Finding the pressure that gives Si3GeC6 (R3m) a chosen volume per atom

The volume per atom of Si3GeC6 (R3m) is to be brought to 10.12 Å³, within 0.01 Å³, by a suitable choice of pressure. The calculations use rev-vdW-DF2 in VASP. For this question the available settings are 0, 0.5, 1 and 1.5 GPa. No other values can be computed.

The result of the first run, at 1.5 GPa, is 10.04 Å³. It is known that pressure lowers the volume per atom. As the value obtained so far is too low, the search moves to 1 GPa, and the result there is 10.08 Å³. Drawing a straight line through the two latest points puts the target at roughly 0.50 GPa. At 0.5 GPa, the nearest available setting, the result is 10.12 Å³. This is within the tolerance of the target, so the search ends after three runs.